Candidates for a given density from crystals that contain niobium

The goal is to find, among 14 crystals that contain niobium, a crystal with a density of 4.3 g/cm³. A deviation of 0.2 g/cm³ is accepted. The density of each candidate is computed separately with PET-OMat-S in UPET.

The following table gives the mean atomic mass of all candidates. These values were available before the search.

```
candidate     structure  mean atomic mass (u)
K2TaNbO6            R3m                    45
ZrNb5N6            C2/m                    53
TaNbP2             Pmm2                    84
TaNb3C4            C2/m                    63
NbAl6Co            C2/m                    39
NbPS               Immm                    52
TaNbO4             Pmmm                    56
Hf2TiNb2C2N3       Imm2                    66
NbMoGe4          P4/mmm                    80
NbFeSn2O6        P4/mmm                    48
Ta3Nb3P5C           R32                    82
NbWSi2Ge2          Cmmm                    80
Nb2Ge2BiSb         P4mm                   110
Hf3Nb5N8           Pmm2                    70
```

Among crystals that contain niobium, a higher mean atomic mass mostly goes with a higher density. The search uses this rule to choose the next candidate.

The calculation for K2TaNbO6 comes first. It yields 5.6 g/cm³. The value is above the target. The next candidate needs a lower mean atomic mass. NbAl6Co has 39 u and gives 4.3 g/cm³. This is the crystal that was looked for. No further candidates need to be checked.